The task is to find, among 16 crystals that contain titanium, one whose mean nearest-neighbour distance is 1.93 Å within 0.03 Å. The mean nearest-neighbour distance comes from SevenNet-0 calculations in SevenNet, run for one candidate at a time. For each candidate the mean atomic mass is already available, as listed here.

| candidate | structure | mean atomic mass (u) |
|---|---|---|
| HfTiPb2O6 | P4/mmm | 73.7 |
| HfTiC2 | R-3m | 62.6 |
| CsTiSeO | Pmm2 | 68.9 |
| Ti2TaCo8W | R3m | 77.7 |
| BaHfTi2O6 | R32 | 50.8 |
| HfTi2Nb2N5 | R3m | 53.0 |
| CsTiTlF6 | P3m1 | 55.5 |
| KNa2Ti2AgO6 | C2 | 32.1 |
| Sr2TiSnO6 | Pmm2 | 43.8 |
| HfTi2WO8 | Pm | 48.8 |
| HfTiSe4 | Pm | 90.4 |
| Ba2TiNbSe6 | P-3m1 | 88.9 |
| Ti2AlRuO6 | R3 | 32.0 |
| TiTaAl4 | Imma | 56.1 |
| Ti2TaNbB8 | Pmmm | 38.0 |
| TiFeCoNi | P4mm | 55.3 |

The choice follows a trend seen in earlier results for crystals that contain titanium: those with a higher mean atomic mass mostly have a larger mean nearest-neighbour distance as well.

The search begins with CsTiSeO, which gives 2.35 Å. Too high. The next candidate is Sr2TiSnO6, whose mean atomic mass is lower at 43.8 u, and it gives 2.11 Å. The last result lies above the target. Going to a lower mean atomic mass, the choice is Ti2AlRuO6 with 32.0 u, giving 1.94 Å. That result is within the tolerance of the target, so this is the crystal the search was after.